Volume per atom of InCu2 (P6_3/mmc) as a function of pressure

For InCu2 (P6_3/mmc), which pressure gives a volume per atom of 15.4 Å³, within 0.1 Å³? Each run is a PET-OMat-S calculation in UPET. Only the following settings are available: 0, 2.5, 5 and 7.5 GPa.

The first run is at 2.5 GPa. It gives 15.0 Å³. Because pressure lowers the volume per atom and the current value is too low, the next setting to try is 0 GPa. This yields 15.4 Å³. The result is close enough to the target 15.4 Å³. No further run is needed.